**Search over biaxial strain in the (001) plane for a target volume per atom in Si3GeSn2 (Imm2)**

At which biaxial strain in the (001) plane does the volume per atom of Si3GeSn2 (Imm2) come to 25.64 Å³, within 0.04 Å³? The question was answered with GFN1-xTB calculations carried out in tblite 0.8.0. Runs are available at -2, -1, 0, +1 and +2 % and at no other settings, which means the setting in question can only be one of these.

At -1 %, the first value obtained is 25.28 Å³.
It is known that stretching a crystal usually gives it more volume. With the current value too low, this pointed the search toward +1 %, and the run there gave 25.66 Å³.
That is close enough to 25.64 Å³ to fall within the tolerance, and no further runs were needed.